This entry finds the biaxial strain in the (0001) plane at which the volume per atom of NaHg2 (P6/mmm) reaches 25.66 Å³, within 0.07 Å³. Calculations with PBE in VASP 6.6.1 supply each value. Runs are possible at -4.5, -3, -1.5 and 0 % only.

The first run, at 0 %, gives 26.08 Å³.

The value so far is too high. Since stretching a crystal usually gives it more volume, the search moves to -3 %, which gives 25.20 Å³.

A straight line through the last two runs reaches the target at about -1.4 %. The nearest available setting is -1.5 %, and it gives 25.64 Å³.

This meets the target of 25.66 Å³ within the tolerance, so no further run follows.